For AlGaInSb3 (Imm2), the biaxial strain in the (100) plane is changed until the strain normal to the plane is -1.2 %, within 0.1 %. All runs are done with PBE in VASP. Only the values -2, -1, +1 and +2 % can be sampled in the calculations.

The starting point is +1 %. It gives -0.7 %.

The value so far is too high. We know that a crystal that is stretched in a plane usually gets thinner across it. The next run therefore used +2 %. It gave -1.2 %.

The value is within the tolerance. No further runs are needed. The search took two runs.